Here we have 12 crystals that contain nickel. We want one whose maximum lasting d-shell moment is 1.745 μB, give or take 0.050 μB. The runs use PBEsol+DMFT in w2dynamics, one candidate at a time. Before these calculations, all structures had been relaxed with r2SCAN. DMFT describes the paramagnet at 600 K. Below is the maximum instantaneous d-shell moment of each candidate, as found in earlier calculations.

```
candidate,structure,max. instantaneous moment of a d shell (μB)
LaNiBi,half-Heusler,1.0
Al2NiCu3O6,C2/m,1.8
NiB,Cmcm,1.1
CoNiO2,R-3m,1.1
HfNiSi2,Pmn2_1,1.0
CoNi3,I4/mmm,1.8
Al7Co4NiPt2,Pm,1.3
SrNiSO2,Cmcm,1.2
NiBiO3,R3m,1.4
Ni3Ge,Cu3Au type,1.0
CoNi2RuSi8,R-3m,1.3
Ba6Ni5S15,R32,1.1
```

For crystals that contain nickel, earlier results link maximum instantaneous d-shell moment and maximum lasting d-shell moment. Where the maximum instantaneous d-shell moment is larger, the maximum lasting d-shell moment is mostly larger too. This helps us pick candidates.

The search begins with Ba6Ni5S15, which gives 0.265 μB. The value is below the target. Next comes Al2NiCu3O6, whose maximum instantaneous d-shell moment is larger at 1.8 μB. The result is 1.774 μB. This is the crystal we want. It took two runs to find it.